Share of Si replaced by Sn required for a given band gap of SiGe (zinc blende)

The aim is to find the share of Si replaced by Sn at which SiGe (zinc blende) has a band gap of 0.50 eV, within 0.02 eV. The band gap is calculated with LDA in CP2K 2026.2. The available settings are restricted to 0, 25, 50 and 100 %.

Starting point: 100 %, with a result of 0.00 eV.

Because the starting setting lies at the edge of the range and its result is too low, the remaining settings all lie on one side. Of these, 50 % is run next and yields 0.19 eV.

The value approached the target but did not reach it. The next setting, 25 %, lies further on and gives 0.44 eV.

The previous step went the right way but fell short. At 0 %, further along, the result is 0.49 eV.

This is within the tolerance of the target, and the search stops after four runs.